### Locating the biaxial strain in the (0001) plane that gives CuSe (P6_3/mmc) a chosen density

Target: a density of 5.705 g/cm³ for CuSe (P6_3/mmc), within 0.030 g/cm³. The setting varied is biaxial strain in the (0001) plane, and each run uses MACE-MPA-0 in MACE 0.3.16. Runs can be performed only at -1.5, 0, +1.5 and +3 %.

The search starts at 0 %, which gives 5.749 g/cm³. With the result too high and given that stretching a crystal usually lowers its density, the search moves to +1.5 %: 5.624 g/cm³. No available setting gives 5.705 g/cm³ within the tolerance. The neighbouring settings 0 % and +1.5 % bracket it, and 0 % is the closer, with 5.749 g/cm³. On a straight line between them, the target is reached at about +0.5 %.